We want to know at which shear strain between [11-20] and [1-100] the minimum direct gap of CsCdBr3 (P6_3/mmc) comes to 5.04 eV, allowing a deviation of 0.01 eV. Calculations with GLLB-SC in GPAW give the answer. Note the two steps: the structures were relaxed with PBEsol, and the properties were calculated afterwards with a different method. The runs can only be made at the following settings: 0, +1.8, +3.6 and +5.4 %.

As a starting point, we take +1.8 %. The result is 4.98 eV. The value is below the target. With only one run, the direction is not yet known, so we try +3.6 % next, which gives 4.92 eV. From the last two runs, a linear estimate gives about 0.0 %. The run at 0 %, the nearest setting available, yields 5.04 eV. With this result close enough to 5.04 eV, the search ends after three runs.